# Minimum direct gap of SnS2 (CdI2 type) as a function of pressure

At which pressure does the minimum direct gap of SnS2 (CdI2 type) come to 1.536 eV, within 0.002 eV? I used PBE+D3(BJ) calculations in GPAW to find out. I can only run the calculation at the following settings: 0, 1.5, 3, 4.5 and 6 GPa.

The first run, at 0 GPa, gives 1.721 eV. The first run was at an extreme setting and gave a value that was too high. Only settings on one side of it remain, so I continued with 1.5 GPa, which gives 1.609 eV. Drawing a straight line through the last two points puts the target at about 2.5 GPa. At 3 GPa, the closest available setting, the result is 1.558 eV. The change went the right way but fell short. Going further, to 4.5 GPa, gives 1.536 eV. This is within the tolerance, so I ended the search here.